**Picking out one of the crystals of space group Cmc2_1 by its effective hole mass**

The aim is to find, among 14 crystals of space group Cmc2_1, a crystal whose effective hole mass is 0.77 mₑ to within 0.06 mₑ. Each candidate is calculated in turn with PBE using VASP.

Here are the values of minimum direct gap for the candidates, all from earlier calculations:

\begin{tabular}{lr}
\hline
candidate & minimum direct gap (eV) \\
\hline
TaBiO4 & 3.025 \\
CsAlH4 & 2.835 \\
Ga2InP3 & 1.030 \\
In2BN3 & 1.127 \\
Ti3N2O3 & 1.837 \\
HfGeTe4 & 0.531 \\
Cs2S3 & 1.427 \\
GaIn2P3 & 0.807 \\
Cd3Se2S & 0.623 \\
Sc2ZrHfO7 & 3.097 \\
Zn2CdS3 & 1.660 \\
Si5Ge & 0.532 \\
Al2InP3 & 1.877 \\
ScIn2N3 & 1.641 \\
\hline
\end{tabular}

In earlier results for crystals of space group Cmc2_1, those with a larger minimum direct gap have mostly had a larger effective hole mass as well, and this guides the choice here.

GaIn2P3 was calculated first and gives an effective hole mass of 0.17 mₑ. The value falls short, so the next choice is Cs2S3, whose minimum direct gap of 1.427 eV is larger. Its result is 3.82 mₑ. The last two results, joined by a straight line, suggest a minimum direct gap of about 0.909 eV. That makes Ga2InP3 the next choice, with 1.030 eV, and it returns 0.21 mₑ. Following a linear estimate based on the last two results, a minimum direct gap near 1.092 eV should hit the target. Among the candidates left, In2BN3 (1.127 eV) is nearest and gives 0.90 mₑ. Unfortunately this one ends without a hit. Every result so far, read together with the rule that steered the search, points to a minimum direct gap between 1.030 eV and 1.127 eV, and none of the candidates we haven't tried yet lies in that range. For the record, In2BN3 came closest to 0.77 mₑ with 0.90 mₑ.